### A hunt through crystals that contain molybdenum for a target formation energy

The search is for one of 11 crystals that contain molybdenum with a formation energy of 0.2950 eV/atom, give or take 0.0500 eV/atom. Each candidate is calculated in turn with PBE in VASP.

Previous calculations provide a starting point: the mean nearest-neighbour distance of each candidate, shown here.

```
candidate   structure  mean nearest-neighbour distance (Å)
TaMo3C4          Cmmm                                 2.20
WMo              Cmme                                 2.74
ZrTi2MoN4         R3m                                 2.16
Li6MoSiO8          Pm                                 1.79
Au3Pt3WMo        I4mm                                 2.79
Zr2WMoSi8        C222                                 2.56
WMo7N8           P2/m                                 2.17
Ta3Nb4W2Mo       Amm2                                 2.78
NbMoSi4          Cmmm                                 2.66
Ta2Mo            Fmmm                                 2.74
TiMo2          I4/mmm                                 2.71
```

Earlier results for crystals that contain molybdenum offer a useful guide: those with a larger mean nearest-neighbour distance mostly have a higher formation energy as well.

1. We start with Ta3Nb4W2Mo, which comes out at −0.0461 eV/atom.
2. The value lies below the target. A crystal with a larger mean nearest-neighbour distance should help, so Au3Pt3WMo (2.79 Å) is next, giving 0.2927 eV/atom.

That settles it: this crystal is the one we were after.